This section determines the share of Re replaced by Fe at which the linear thermal expansion coefficient at 300 K of TiRe (CsCl type) reaches 7.31 ×10⁻⁶/K, within 0.05 ×10⁻⁶/K. The answer is obtained from PBEsol calculations in VASP. The available runs are restricted to the settings 0, 25, 50, 75 and 100 %.

A first calculation at 0 % gives 6.25 ×10⁻⁶/K. Because the initial run was made at the extreme setting and its value was too low, the search could continue in one direction only. At 50 % the value is 6.69 ×10⁻⁶/K.

Moving further in the same direction, to 75 %, gives 7.10 ×10⁻⁶/K, since the previous step was insufficient. The direction of the last step was correct, but the target was not reached. Continuing to 100 % gives 7.32 ×10⁻⁶/K. This meets the target within the tolerance, and the search is concluded.